For AlBN2 (R3m), the strain along [0001] under uniaxial stress is sought at which the minimum direct gap equals 5.977 eV within a tolerance of 0.004 eV. The calculations are done with PBE0@PBE in GPAW 26.7.0. Before these calculations, the structures were relaxed with PBEsol. A run may be performed at each of the settings -1, -0.5, 0, +0.5 and +1 %, but at no other setting.

Starting at 0 %, the calculation gives 6.026 eV. This value is too high. Since a single run does not show in which direction to move, a second run is made at +1 %. It gives 5.978 eV. This result is acceptable within the tolerance, which ends the search.